Among 11 crystals that contain zirconium, a crystal is sought with a band gap of 0.605 eV, within a tolerance of 0.050 eV. The band gap of each candidate is calculated in turn with r2SCAN, using the unnamed plane-wave code. The crystal structures had been relaxed beforehand with r2SCAN+D3(BJ).

Each candidate is listed below with its mean atomic mass, which does not need to be calculated.

```
candidate	mean atomic mass (u)
ZrSeS (C2/m)	67
ZrSe2 (CdI2 type)	83
ZrHf2Te2S4 (C2/m)	92
ZrTe2 (Cmce)	115
ZrS2 (CdI2 type)	52
ZrWS4 (P-3m1)	67
ZrHf3Te3Se3S2 (Cm)	109
ZrSnSe2S2 (P3m1)	72
NaZr2HO5 (Cm)	32
ZrTeSe (P-3m1)	99
Zr3Hf2S10 (C2/m)	63
```

Among crystals that contain zirconium, a higher mean atomic mass has in earlier results mostly gone together with a smaller band gap. The search draws on this tendency.

The first calculation, for ZrHf3Te3Se3S2, gives a band gap of 0.000 eV.

The result lies below the target. A candidate with a lower mean atomic mass is therefore selected, namely ZrHf2Te2S4, at 92 u, and its calculation yields 0.609 eV.

This crystal thus satisfies the criterion, and the search ends here.